The aim is to find the share of Ba replaced by Pb at which the bulk modulus of BaTe (rock salt) reaches 37 GPa, within 1 GPa. This is determined with PBEsol calculations in VASP 6.6.1. Runs are available at 0, 25, 50, 75 and 100 % and at no intermediate or further settings.

Starting at 75 %, the calculated value is 41 GPa. The first value exceeds the target. To find which way to go, 100 % is tried next, which gives 45 GPa. Drawing a straight line through the last two points puts the target near 50 %. The run at 50 %, the nearest available setting, gives 37 GPa. This is sufficiently close to the target of 37 GPa, so the search ends after three runs.